This part of the work searches over pressure for Si2Ge2SnC (P3m1) until its density of states near the Fermi level matches 0.275 states/eV per atom to within 0.002 states/eV per atom, using LDA (VWN) calculations in FLEUR. The crystal structures were relaxed beforehand with rev-vdW-DF2. The available settings are 0, 2, 4 and 8 GPa, and nothing in between can be run.

First up is the run at 0 GPa, which gives 0.271 states/eV per atom. A value that is too low from the very end of the range narrows things down to one side. Our next run therefore used 2 GPa, and it returned 0.276 states/eV per atom. This meets the target of 0.275 states/eV per atom within the tolerance, and the search is finished. If we interpolate between the runs, a value of exactly 0.275 states/eV per atom corresponds to about 1.60 GPa.